The aim is to find, among 10 crystals that contain tellurium, one with a minimum direct gap of 2.50 eV to within 0.06 eV. Each candidate was calculated in turn with HSE06@PBE in GPAW. The crystal structures had been relaxed beforehand with r2SCAN. The mean atomic mass is already known for each candidate:

```
candidate     structure  mean atomic mass (u)
LiGaTe2           I-42d                    83
Zn3TeSeS           P3m1                    72
Cs2TeCl6          Fm-3m                    67
Zn4TeSe3           P3m1                    78
Na2Te      antifluorite                    58
ZnPbTeSe           P3m1                   120
Cd5Te4Se           Imm2                   115
MgTe             P6_422                    76
Rb5AgTe3          P-62m                   102
Al2CdTe4            I-4                    97
```

The choice is guided by earlier results for crystals that contain tellurium: in these, a higher mean atomic mass usually comes with a smaller minimum direct gap.

Starting with Cs2TeCl6, we obtain 3.67 eV. The result is above the target, so we moved to Al2CdTe4, whose mean atomic mass is higher at 97 u. It gives 2.39 eV. That is too low, so next is a crystal with a lower mean atomic mass: LiGaTe2, at 83 u. It gives 2.45 eV. So this is the one, and the search is complete after three runs.